Target: a volume per atom of 12.103 Å³ for Mg2C3 (Pnnm), within 0.020 Å³. Variable: biaxial strain in the (001) plane. Method: LDA in the unnamed code. The available settings are limited to -3.6, -2.4, -1.2 and 0 %.

First run, at -2.4 %: 11.798 Å³.

Stretching a crystal usually gives it more volume. With the value too low, the next run uses 0 % and gives 12.099 Å³.

The result lies within tolerance. Total: two runs.